## Computational search for a given work function in films with (010) faces that contain boron

Among 10 films with (010) faces that contain boron, one with a work function of 5.8 eV, within 0.1 eV, is sought. The work function is calculated for one candidate at a time at the PBEsol level with GPAW 26.7.0.

Values of the mean nearest-neighbour distance from earlier calculations are given below for all candidates.

| candidate | crystal structure | film | mean nearest-neighbour distance (Å) |
|---|---|---|---|
| FeB4(010) | Pnnm | 10.5 Å | 1.74 |
| MnFeB2(010) | Pmc2_1 | 8.1 Å | 1.92 |
| FeCoB(010) | Ima2 | 7.5 Å | 2.02 |
| FeB(010) | Pnma | 8.8 Å | 1.93 |
| CuRuBC(010) | Amm2 | 5.3 Å | 1.86 |
| TiB(010) | Pnma | 4.6 Å | 2.01 |
| Mn2Fe3Ni5B10(010) | – | 7 Å, Mn at the surface | 1.92 |
| Mn2GaB(010) | Pmn2_1 | 19.4 Å | 2.11 |
| FeCoB2(010) | Pmc2_1 | 7.8 Å | 1.91 |
| Fe3Co2Ni5B10(010) | – | 7 Å, Co at the surface | 1.92 |

The choice of candidates is guided by earlier results for films with (010) faces that contain boron, in which those with a larger mean nearest-neighbour distance mostly show a smaller work function.

Calculation of the first candidate, Mn2GaB(010), gives 4.5 eV. As the result is too low, CuRuBC(010) is calculated next, its mean nearest-neighbour distance of 1.86 Å being smaller. It yields 5.1 eV. The value falls short of the target, so a candidate with a smaller mean nearest-neighbour distance is chosen. For FeB4(010) (1.74 Å), 5.8 eV is obtained. This crystal is therefore the one sought, and the search was ended after three runs.